### Matching a target work function within sheets that contain niobium

Among 11 sheets that contain niobium we look for a crystal whose work function is 7.04 eV to within 0.03 eV. Each candidate is calculated separately with PBE+D3(BJ), using the unnamed plane-wave code. Values of mean nearest-neighbour distance, known from earlier calculations, are as follows for each candidate.

| candidate | form | mean nearest-neighbour distance (Å) |
|---|---|---|
| NbMoS4 | 2 layers | 2.4184 |
| NbWMo2S8 | single layer | 2.4083 |
| NbO2 | 3 layers | 2.0761 |
| NbWSe4 | 3 layers | 2.5457 |
| NbSbS4 | 3 layers | 2.4814 |
| ScNb2InSe4S4 | 2 layers | 2.5056 |
| ZrHf2Nb2S10 | 2 layers | 2.5020 |
| NbWS4 | 4 layers | 2.4191 |
| NbSe2 | single layer | 2.6018 |
| NbSnSe2S2 | single layer | 2.5263 |
| NbMoSe4 | 4 layers | 2.5462 |

For sheets that contain niobium, earlier results suggest that a larger mean nearest-neighbour distance usually comes with a smaller work function, so the choice follows that trend.

We start with NbWSe4, which gives 5.42 eV. The last value is too low. Choosing a smaller mean nearest-neighbour distance leads to NbO2, with a mean nearest-neighbour distance of 2.0761 Å, which gives 7.05 eV. This matches the target of 7.04 eV within the tolerance. The crystal sought has been found.